Which of 11 crystals of space group P2_1/m that contain germanium has a volume per atom of 14.46 Å³, within 0.50 Å³? The volume per atom is calculated with MACE-MPA-0 in MACE 0.3.16, one candidate at a time.

The candidates and their known mean atomic masses:

| candidate | mean atomic mass (u) |
|---|---|
| Ni3PdGe4 | 71.6 |
| Pt2SiGe | 122.7 |
| NiPtGe2 | 99.8 |
| HfTiSiGe | 81.8 |
| ZrGeO4 | 38.0 |
| Ge3Sn | 84.1 |
| CoPtSiGe | 88.7 |
| SiGeSn2 | 84.5 |
| Ni2SiGe | 54.5 |
| Pd2SiGe | 78.4 |
| CoNiSiGe | 54.6 |

Among crystals of space group P2_1/m that contain germanium, a higher mean atomic mass has mostly gone with a larger volume per atom in earlier results, and the choice follows this.

The search starts with ZrGeO4, which gives 11.91 Å³.

To bring the value up, Ni2SiGe follows, whose mean atomic mass of 54.5 u is higher. Result: 12.89 Å³.

Joining the last two results by a straight line points to a mean atomic mass of about 80.9 u. Among the rest, HfTiSiGe, at 81.8 u, is closest. Its result is 16.56 Å³.

On a straight line through the last two points, the target lies near a mean atomic mass of 66.2 u. Ni3PdGe4 (71.6 u) is nearest and yields 14.42 Å³.

This is the crystal the search was for, and no further candidate is checked.